You wanted to know what strain along [100] under uniaxial stress brings the volume per atom of Mg3Te2Se (Imm2) to 30.722 Å³, give or take 0.020 Å³. I ran LDA calculations in CP2K 2026.2 to find out. We can run at -1.5, 0, +1.5 and +3 %, but not at anything in between or beyond those.

At -1.5 %, the starting point, the result was 30.346 Å³. Because stretching a crystal usually gives it more volume, a value that is too low tells you which side of the range to search. I therefore went to 0 % and got 30.504 Å³.

Going by a straight line through the two most recent runs, the target should lie near +2.1 %. I used the nearest available setting, +1.5 %, which gave 30.639 Å³. Fitting a straight line to the last two runs points to about +2.4 %. The run at +3 %, as close to that as the settings allow, gave 30.729 Å³. That falls within the tolerance, so no further runs were needed.